At what shear strain between [001] and [010] does the mean nearest-neighbour distance of WMo7 (P2/m) reach 2.7380 Å, within 0.0020 Å? Calculations with PET-OMat-S in UPET answer this. No setting other than 0, +1.2, +2.4 and +3.6 % is open for a run.

Starting at +1.2 % gives a value of 2.7241 Å. Too low. A single run cannot show the direction, so +3.6 % is tried next. It gives 2.6957 Å. A linear estimate from the last two runs puts the target near 0.0 %. The run is made at 0 %, the closest available setting. The result is 2.7372 Å. That is within the allowed distance from 2.7380 Å. The search is complete.